Runs with PBEsol in VASP 6.6.1 are used to find the pressure that brings the density of ZrSiS4 (I4_1/amd) to 3.38 g/cm³, within 0.01 g/cm³. Calculations are available only at 0, 1, 2 and 4 GPa.

A first run at 1 GPa yields 3.33 g/cm³. So far the result is too low, and pressure raises the density. The search therefore continues with 4 GPa, giving 3.44 g/cm³.

The last two runs, joined by a straight line, point to about 2.4 GPa. At 2 GPa, the nearest available setting, the value is 3.37 g/cm³. That lies close enough to the target of 3.38 g/cm³, and the search stops here.